**Finding the right biaxial strain in the (11-20) plane for the minimum direct gap of SiC (P6_3mc)**

Which biaxial strain in the (11-20) plane puts the minimum direct gap of SiC (P6_3mc) at 3.675 eV, allowing 0.010 eV either way? Runs with rMGGAC in VASP provide the answer. A separate method, r2SCAN, was used to relax the structures first. The calculations could be run only at 0, +1, +2 and +3 %.

A first run at 0 % returns 3.796 eV. The first run sat at one end of the range of settings, and its result came out too high. That leaves settings on one side only. The next run, at +1 %, gives 3.739 eV. By a linear estimate, the target lies near +2.1 %. The next run uses the closest setting, +2 %. It returns 3.672 eV. That is within the tolerance, so the search ends here.